**Search over strain along [0001] under uniaxial stress for a target volume per atom in FeBO3 (R-3c)**

Which strain along [0001] under uniaxial stress gives FeBO3 (R-3c) a volume per atom of 8.85 Å³, within 0.01 Å³? Runs with PBEsol in VASP are used to find it. Runs are available only at -2, -1, 0, +1 and +2 %.

Run one is at 0 % and gives 8.80 Å³. So far the result is too low. Because stretching a crystal usually gives it more volume, the search moved to +2 %. That run gave 8.90 Å³.

A straight line through the last two runs reaches the target at about +1.0 %. The nearest available setting is +1 %. It gives 8.85 Å³. No further runs are needed. The tolerance is met.